Among 14 crystals of four elements, we search for one whose minimum direct gap is 3.7 eV within 0.1 eV. The candidates are calculated one by one with PBEsol, using Quantum ESPRESSO 7.5. We start from results that are already available. Earlier calculations give the following values of volume per atom for the candidates.

| candidate | structure | volume per atom (Å³) |
|---|---|---|
| ScAl2Ga3As6 | P3m1 | 23.59 |
| Cd2GeSnO6 | R3 | 11.34 |
| Hf2GePbO6 | P4/mmm | 13.69 |
| CsCuICl | P4/mmm | 38.05 |
| YInSeS | R3m | 26.07 |
| BaPb3Se2S2 | R-3m | 28.55 |
| Ba2TiSnO6 | Fm-3m | 13.31 |
| Al2GaBN4 | Pm | 9.49 |
| BaTi3Pb2O9 | Cmmm | 12.23 |
| YScB2O6 | R-3 | 10.81 |
| ScAlInN3 | I4mm | 10.86 |
| BeCd2Te2Se | I-4m2 | 27.96 |
| Li2TaNbO6 | I4mm | 12.29 |
| Mg2ScNbO6 | Pmm2 | 13.49 |

In crystals of four elements, as earlier results show, the minimum direct gap mostly decreases as the volume per atom becomes larger. This served as our guide in the search.

1. We start with Hf2GePbO6, which gives 1.9 eV.
2. Since the value is too low, the next choice is Al2GaBN4, with a smaller volume per atom of 9.49 Å³. Its result is 3.7 eV.

This is within the tolerance of the target value, so this crystal is the one we wanted and no further candidates need to be checked.